Our question is which of 10 crystals of three elements has a longitudinal speed of sound equal to 4.5 km/s, within a tolerance of 0.2 km/s. We answer it by calculating one candidate at a time, with MACE-MPA-0+D3(BJ) in MACE.

The following table gives the mean nearest-neighbour distance for every candidate. These values were obtained in earlier calculations.

| candidate | structure | mean nearest-neighbour distance (Å) |
|---|---|---|
| BaSnO3 | cubic perovskite | 2.25 |
| Lu4S5O | Cm | 2.47 |
| In3SbP2 | Cc | 2.59 |
| Zn3Cd5S8 | Cm | 2.41 |
| Al4GeO8 | C2/m | 1.80 |
| Mg2Ge3O8 | C2/m | 1.91 |
| CuAgCl2 | P4/mmm | 2.65 |
| Sc5GaN6 | P-6m2 | 2.11 |
| ScGa3O6 | R3 | 1.95 |
| Ba2Cu2O3 | C2/m | 2.01 |

Within crystals of three elements, earlier results show that the longitudinal speed of sound is mostly lower when the mean nearest-neighbour distance is larger. This observation guides the choice that follows. Our starting candidate is Al4GeO8, whose longitudinal speed of sound is found to be 8.7 km/s. The result exceeds the target. Following the rule of thumb, we move to a larger mean nearest-neighbour distance and calculate Lu4S5O, whose mean nearest-neighbour distance is 2.47 Å. The result is 4.1 km/s. A straight line through the last two results places the target at a mean nearest-neighbour distance of about 2.41 Å. Of the remaining candidates, Zn3Cd5S8 comes nearest, with 2.41 Å, and it gives 4.4 km/s. This meets the target: Zn3Cd5S8 gives 4.4 km/s. The search required three runs.